### Finding a crystal with a target maximum zone-centre phonon frequency without LO shift among crystals of four elements

The task is to find a maximum zone-centre phonon frequency without LO shift of 614 cm⁻¹, within 20 cm⁻¹, among 12 crystals of four elements. Candidates are calculated one at a time using PET-OMAD-S+D3(BJ) in UPET. We start from the mean atomic mass of each candidate, already available and shown below.

```
candidate           mean atomic mass (u)
AlGa3SbAs3 (Amm2)                  72.83
MgBeHgS3 (P3m1)                    55.01
Zn2Cd2TeS3 (P3m1)                  72.42
Al5GaSb2P4 (Cm)                    47.67
GaBiTeO6 (P312)                    55.81
AlInBN3 (Cm)                       32.44
AlIn2B3N6 (P-6)                    31.09
Al4Te2SeS (Cm)                     59.27
ScAlIn2N4 (Cm)                     44.70
YScAl2N4 (R-3m)                    30.48
Al2GaIn2N5 (R3m)                   42.34
NaInCd2Se4 (I-42m)                 84.81
```

Candidates are chosen using a trend seen in earlier results for crystals of four elements. Those with a higher mean atomic mass mostly show a lower maximum zone-centre phonon frequency without LO shift. The calculation for AlGa3SbAs3, the first candidate, yields a maximum zone-centre phonon frequency without LO shift of 341 cm⁻¹. To raise the value, the next candidate has a lower mean atomic mass. This is Al4Te2SeS at 59.27 u, giving 450 cm⁻¹. Linear estimate from the last two results: a mean atomic mass of about 38.87 u. The nearest remaining candidate, Al2GaIn2N5 at 42.34 u, gives 806 cm⁻¹. A straight line through the last two results puts the target at a mean atomic mass of about 51.47 u. Of the remaining candidates, MgBeHgS3 comes nearest (55.01 u), and it gives 614 cm⁻¹. That meets the target of 614 cm⁻¹ within the tolerance. The search ends here, after four runs.